Here we search 13 crystals that contain magnesium for an elastic constant C11 of 417.4 GPa, to within 10.0 GPa. Each candidate is calculated in turn with MACE-MPA-0+D3(BJ), using MACE 0.3.16.

Earlier calculations already give the mean nearest-neighbour distance of each candidate:

```
candidate    structure  mean nearest-neighbour distance (Å)
Mg3Zn2O5          R-3m                                 2.12
MgZn5O6             R3                                 1.98
Mg3ZnSe4          P3m1                                 2.53
MgZnCdO3          P3m1                                 2.01
MgSc2SiO6        P-6m2                                 1.88
Mg2Cd4SeS5        P3m1                                 2.50
MgZnSe2           P3m1                                 2.49
MgZnSi2O6           R3                                 1.82
Mg2PBr           P-6m2                                 2.60
MgAsSe3            R-3                                 2.42
Mg2In2Te2S3      P-3m1                                 2.57
Mg3Zn2Se5       I4/mmm                                 2.68
MgGeN2            P3m1                                 1.88
```

In earlier results for crystals that contain magnesium, a lower elastic constant C11 mostly came with a larger mean nearest-neighbour distance, so the mean nearest-neighbour distance serves as a guide.

For the first candidate, MgGeN2, the calculated elastic constant C11 is 233.1 GPa. That is too low, so a crystal with a smaller mean nearest-neighbour distance is next: MgZnSi2O6, whose mean nearest-neighbour distance is 1.82 Å. It gives 415.3 GPa. This is the crystal we were looking for, found after two runs.